For Y3AlIn4N8 (C222), which share of In replaced by Ga brings the volume per atom to 12.5 Å³? We accept a result within 0.1 Å³. Calculations are done with PBEsol, using VASP. Runs are possible only at 0, 25, 50, 75 and 100 %.

First run: 75 %. Result: 11.7 Å³.

That is below the target. A single run cannot tell the direction, so we also try 25 %. It gives 12.5 Å³.

Result: 25 %, with 12.5 Å³. That meets the target. Runs used: two runs.